Screening crystals that contain vanadium for a chosen value of the mean nearest-neighbour distance

Among 13 crystals that contain vanadium, we look for one with a mean nearest-neighbour distance of 2.025 Å, within 0.030 Å. Each candidate is calculated in turn, using PBE in Quantum ESPRESSO. As a guide, the following table lists the mean atomic mass of each candidate, which is known beforehand.

| candidate | mean atomic mass (u) |
|---|---|
| V2CoNiSi8 (R3m) | 37.02 |
| VMoGe4 (P2_1/m) | 72.90 |
| VW4Si10 (I4/mmm) | 71.14 |
| V2GaN (P6_3/mmc) | 46.40 |
| NbV3N4 (Pm-3m) | 37.72 |
| V4C (Pm-3m) | 43.16 |
| VBiO3 (P4mm) | 61.58 |
| V2AlC (P6_3/mmc) | 35.22 |
| HfV2H4 (I4_1/a) | 40.63 |
| VFeIrGe (F-43m) | 92.91 |
| TiV2CrO8 (C2/m) | 27.48 |
| Ti3V3C2N4 (C2/m) | 31.37 |
| ZrVSi2 (Cmmm) | 49.58 |

For crystals that contain vanadium, previous results suggest that the mean nearest-neighbour distance is mostly larger where the mean atomic mass is higher. The choice is guided by this.

We calculate V2CoNiSi8 first and obtain 2.356 Å.

The result lies above the target. We therefore move to TiV2CrO8, with a lower mean atomic mass of 27.48 u, and obtain 1.772 Å.

From a straight line through the last two results, the target should lie at a mean atomic mass of about 31.61 u. Among the remaining crystals, Ti3V3C2N4 is closest with 31.37 u. Its result is 2.040 Å.

Since the result lies within the tolerance, this is the crystal sought and no further candidates need checking.